The aim was to find the biaxial strain in the (0001) plane for which the effective electron mass of ZrHf2Se3S3 (P3m1) equals 0.481 mₑ within 0.006 mₑ. All runs used r2SCAN+D3(BJ) in VASP. Calculations are available only at the following settings: -0.75, 0, +0.75 and +1.5 %.

The search started at +1.5 % with a result of 0.553 mₑ. The first run used the extreme setting and returned a value that was too high. This left settings on a single side of it, of which 0 % was tried next. The result was 0.492 mₑ. The direction was correct but the step too small, and a further run at -0.75 % yields 0.464 mₑ. The search ends without a setting that meets the tolerance. The target of 0.481 mₑ falls between the results obtained at -0.75 % and 0 %, which are adjacent among the available settings. The nearest value, 0.492 mₑ, belongs to 0 %. A straight line between the two results would reach the target at about -0.29 %.